# Selecting from films that contain nickel by density of states near the Fermi level

We seek, among 12 films that contain nickel, a crystal with a density of states near the Fermi level of 0.40 states/eV per atom. A deviation of 0.02 states/eV per atom is accepted. Each candidate is calculated separately with r2SCAN, using the unnamed code. For each candidate, the mean nearest-neighbour distance has already been calculated. We collect these values here.

```
candidate       crystal structure                     film  mean nearest-neighbour distance (Å)
Al2NiRu(110)                    –  10 Å, Al at the surface                               2.4889
Ni3PtSi4(001)                   –  11 Å, Pt at the surface                               2.2790
BeNi(110)               CsCl type                    7.3 Å                               2.2173
CoNiSi4(11-20)                  –   9 Å, Co at the surface                               2.2892
NiSb2(010)                   Pnnm                    6.3 Å                               2.4960
Al2CoNi(001)                 P2_1                    4.6 Å                               2.3402
NiW(110)                   P4/mmm                    9.4 Å                               2.5493
NiPtSi2(010)               Pmc2_1                   11.5 Å                               2.3122
NiRhAs(001)                P4/nmm                   12.2 Å                               2.4040
LuNi2Ge2(100)              I4/mmm                    6.0 Å                               2.4078
AlNi(110)                       –  12 Å, Al at the surface                               2.4472
NiCu5(100)                   C2/m                    6.1 Å                               2.4854
```

Among films that contain nickel, a larger mean nearest-neighbour distance mostly goes with a higher density of states near the Fermi level. We use this to guide the search.

First, NiW(110) is calculated. Its density of states near the Fermi level is 0.82 states/eV per atom. The value is too high. A smaller mean nearest-neighbour distance is called for, so NiPtSi2(010) comes next (2.3122 Å). The result is 0.48 states/eV per atom. The last two results define a straight line. It reaches the target at a mean nearest-neighbour distance of about 2.2564 Å. Among those left, Ni3PtSi4(001) is closest, at 2.2790 Å, and gives 0.30 states/eV per atom. On a linear estimate, the target corresponds to a mean nearest-neighbour distance of about 2.2974 Å. The nearest remaining candidate is CoNiSi4(11-20), with a mean nearest-neighbour distance of 2.2892 Å. It yields 0.36 states/eV per atom. The search ends here without a match. The results so far, together with the rule that guided the search, place the wanted crystal at a mean nearest-neighbour distance between 2.2892 Å and 2.3122 Å. None of the untried candidates lies in that range. The closest result was that of CoNiSi4(11-20), at 0.36 states/eV per atom.